This search finds the strain along [001] under uniaxial stress that gives TaPt4MoSi6 (Pm) a density of 11.299 g/cm³, within 0.006 g/cm³. Each run is a MACE-MPA-0 calculation in MACE. No setting other than -1.6, -0.8, 0, +0.8 and +1.6 % can be run.

The first run, at 0 %, gives 11.255 g/cm³.

It is known that stretching a crystal usually lowers its density. The value so far is too low, so the search continues with −0.8 %, which yields 11.285 g/cm³.

That moved toward the target but fell short, so the search continues to −1.6 %, which gives 11.314 g/cm³.

No setting meets the tolerance. The results for −1.6 % and −0.8 % bracket the target of 11.299 g/cm³, but neither lies within tolerance. The closest is −0.8 %, at 11.285 g/cm³. A straight line between the two results reaches 11.299 g/cm³ at about −1.19 %.